## Screening of crystals of space group Amm2 for a given density

The question is which of 12 crystals of space group Amm2 has a density of 5.8 g/cm³, within 0.2 g/cm³. The density is calculated for one candidate at a time with AM05 in SIESTA.

For all candidates, the mean atomic mass is available beforehand, as listed below.

| candidate | mean atomic mass (u) |
|---|---|
| BaHf2SnO6 | 71 |
| KLaZr2O6 | 46 |
| KLaHf2O6 | 63 |
| Cd4SeS3 | 78 |
| NbPb2BiO6 | 81 |
| Ga4AsP3 | 56 |
| Li2TaNbO6 | 38 |
| Sn2Pb6Te5Se3 | 147 |
| BaSrZr2O6 | 50 |
| KLaTi2O6 | 37 |
| ZrHf3O8 | 63 |
| Ni2Pt4Si3 | 109 |

Earlier results for crystals of space group Amm2 show that those with a higher mean atomic mass mostly have a higher density. This guides the choice of candidates. The first candidate is BaHf2SnO6, with a calculated density of 8.3 g/cm³. Because the result lies above the target, the choice falls on a crystal with a lower mean atomic mass, namely Li2TaNbO6 (38 u). The calculated value is 4.5 g/cm³. On a linear estimate from the last two results, the target corresponds to a mean atomic mass of about 49 u. The nearest remaining candidate is BaSrZr2O6, with 50 u. It gives 5.8 g/cm³. This lies within the tolerance, and the crystal is accordingly the one being looked for.